Among 14 crystals that contain bismuth, I looked for one with a formation energy of -0.61 eV/atom, within 0.10 eV/atom, calculating the formation energy with PBE in SIESTA 5.4.2 for one candidate at a time.

Each candidate's mean atomic mass, known in advance, is given below:

```
candidate   structure  mean atomic mass (u)
Bi3SbTe5Se         Cm                146.57
ScSn2BiO6        Imm2                 58.73
Mg2BiSbN4       I-4m2                 54.42
Ca2NbBiO6      P4/mmm                 47.80
LaAl2BiO6      P4/mmm                 49.78
Cu2AgBi         F-43m                110.99
Mg2TaBiN4       I-4m2                 61.82
La2AlBiO6      P4/mmm                 60.98
NaZn4Bi2         R-3m                100.35
CdBi2          I4_122                176.79
Li3Bi        P6_3/mmc                 57.45
Nb2CuBiO6        Pmm2                 55.43
ScBiO3             Cm                 60.39
Zr5Bi3P      P6_3/mcm                123.78
```

The search was guided by a trend seen in earlier results for crystals that contain bismuth, namely that a higher mean atomic mass mostly comes with a higher formation energy.

The first candidate was LaAl2BiO6, for which the formation energy came out as -2.80 eV/atom. The result being too low, the next candidate was Zr5Bi3P, which has a higher mean atomic mass (123.78 u). It gave -0.63 eV/atom. This is the crystal sought. The search took two runs in total.